Can one of 15 films with (11-20) faces reach an ionisation energy of 6.84 eV? A match within 0.08 eV counts. We test candidates one after another with HSEsol, run in VASP 6.6.1. These calculations start from structures that were already relaxed with PBE. Earlier calculations give the band gap of each candidate. The table lists them.

| candidate | crystal structure | film | band gap (eV) |
|---|---|---|---|
| NaYbS2(11-20) | R-3m | 3.9 Å | 4.007 |
| SnPbTeS(11-20) | R3m | 8.8 Å | 1.410 |
| B2SbAs(11-20) | P3m1 | 3.6 Å | 1.665 |
| BaYbPBr(11-20) | R3m | 4.4 Å | 1.894 |
| SnPb2SeS2(11-20) | P3m1 | 8.5 Å | 1.578 |
| CdS(11-20) | NiAs type | 7.6 Å | 2.533 |
| Pb2TeSe(11-20) | R-3m | 4.5 Å | 1.875 |
| Al2InP2N(11-20) | P3m1 | 3.7 Å | 2.808 |
| HgZnTe2(11-20) | P3m1 | 4.5 Å | 2.717 |
| Al2AsP(11-20) | P3m1 | 6.0 Å | 1.749 |
| Si5Ge(11-20) | P3m1 | 5.9 Å, H-capped | 2.100 |
| InSb(11-20) | wurtzite | 7.0 Å | 1.226 |
| SiGe(11-20) | P-3m1 | 7.9 Å, H-capped | 2.046 |
| MgZnO2(11-20) | R3m | 6.5 Å | 3.563 |
| Sn2Pb3Se3S2(11-20) | R-3m | 8.6 Å | 1.554 |

A rule of thumb guides the next pick. In earlier results for films with (11-20) faces, those with a larger band gap mostly have a higher ionisation energy. The first candidate is Si5Ge(11-20). Its ionisation energy comes out at 5.27 eV. That is too low. So the next crystal should have a larger band gap. We pick MgZnO2(11-20), with 3.563 eV. It gives 6.84 eV. This crystal is the one that was sought, and the search stops.